Which of 11 crystals that contain indium had a minimum optical phonon frequency of 87.02 cm⁻¹, within 3.00 cm⁻¹? The minimum optical phonon frequency was calculated for one candidate at a time with r2SCAN in the unnamed code.

For each candidate, the bulk modulus was known from previous calculations. These values are collected in the following table.

```
candidate          bulk modulus (GPa)
MgIn2O4 (spinel)               147.75
YInN2 (P4/mmm)                 168.94
BaIn2 (P4/nmm)                  30.73
AlInO3 (R32)                   212.58
CuInS2 (P-4m2)                  74.30
Ti2InB (P6_3/mmc)              110.82
Al5InP6 (Pmm2)                  86.52
YSc3InN5 (I4mm)                193.04
In2PN (P-4m2)                   94.01
InAuPdSn (P3m1)                100.94
GaIn3Sb2P2 (Cmm2)               56.32
```

For crystals that contain indium, earlier results suggested that a higher bulk modulus usually meant a higher minimum optical phonon frequency, so the search followed that lead.

First came InAuPdSn, and its minimum optical phonon frequency turned out to be 78.04 cm⁻¹. Too low, and the search moved to a higher bulk modulus, choosing MgIn2O4 (147.75 GPa), which gave 86.52 cm⁻¹. This was the crystal in question, since its value lay within the tolerance of the target.